## Candidates among crystals of space group P3m1 for a wanted density

The question was which of these 12 crystals of space group P3m1 has a density of 10.75 g/cm³, give or take 0.20 g/cm³. I ran the candidates one by one with PET-OMat-S in UPET. Each candidate's mean atomic mass was already available:

```
candidate    mean atomic mass (u)
PdPt2Mo3Si3                 96.52
Cd5PbS6                     80.13
ZnCd2HgS4                   77.38
AlSbAsP                     63.66
Zr4Ge3Sn                    87.69
Al6SbN5                     29.47
Si2GeSnC2                   45.26
Cu2AuSn                    110.69
Si6Ge7Sn2C                  57.90
Si5Ge                       35.51
AlInSbN                     69.39
ZnHgBiI                    150.46
```

For crystals of space group P3m1, earlier results show a clear trend. A higher mean atomic mass usually means a higher density. So I picked candidates with that in mind.

The first candidate was PdPt2Mo3Si3. Its density came out at 9.14 g/cm³.

The result was below the target. So I went to a higher mean atomic mass and chose Cu2AuSn (110.69 u). That gave 10.69 g/cm³.

That matches 10.75 g/cm³ within the tolerance. This is the one. It took two runs.